We want to find the thickness of a film with (110) faces at which MgO (rock salt) has an ionisation energy of 4.656 eV, give or take 0.001 eV. The runs use PBE+D3(BJ) in VASP 6.6.1. We started from structures that had been relaxed with PBE. You can choose from 4.5, 10.5, 16.5 and 22.5 Å. Other settings cannot be run.

The first run, at 22.5 Å, gives 4.658 eV.

With the first run at the end of the range already too high, every remaining candidate lies on one side. The workflow picks 16.5 Å and obtains 4.656 eV.

Since the value is within the tolerance, the workflow stops at this point.